The task is to find, among 10 films that contain aluminium, one whose band gap is 1.02 eV, within 0.06 eV. I calculate candidates one by one with r2SCAN in the unnamed plane-wave code.

Here is the mean nearest-neighbour distance for each candidate, as known from earlier calculations.

| candidate | crystal structure | film | mean nearest-neighbour distance (Å) |
|---|---|---|---|
| Y3AlN4(11-20) | R-3m | 8.3 Å | 2.17 |
| Sc3AlN4(010) | C2/m | 6.2 Å | 1.98 |
| AlCu2BS4(100) | I-4 | 10.1 Å | 2.03 |
| Al3NiRu(110) | I4mm | 6.5 Å | 2.47 |
| AlInP2(11-20) | R3m | 9.9 Å | 2.41 |
| AlAg8(100) | I4/mmm | 12.8 Å | 2.81 |
| Ti2AlO5(001) | Cmcm | 14.5 Å | 1.86 |
| GaAlSb2(110) | I-42d | 8.7 Å | 2.65 |
| Al5GaN6(10-10) | P31m | 9.4 Å | 1.84 |
| Al5CoRu4(110) | P4/mmm | 8.3 Å | 2.53 |

I let earlier results for films that contain aluminium guide the choice. In those, the band gap is mostly smaller where the mean nearest-neighbour distance is larger.

First comes AlAg8(100). Its band gap is 0.00 eV. Too low, so I move to a smaller mean nearest-neighbour distance. Al3NiRu(110) has 2.47 Å and comes out at 0.00 eV. That is too low, so I take a crystal with a smaller mean nearest-neighbour distance next: Y3AlN4(11-20), whose mean nearest-neighbour distance is 2.17 Å. It gives 0.88 eV. Going by a straight line through the last two results, the target lies near a mean nearest-neighbour distance of 2.12 Å. The closest remaining candidate is AlCu2BS4(100), at 2.03 Å, which gives 1.06 eV. This meets the target 1.02 eV within the tolerance, and the search ends with this crystal.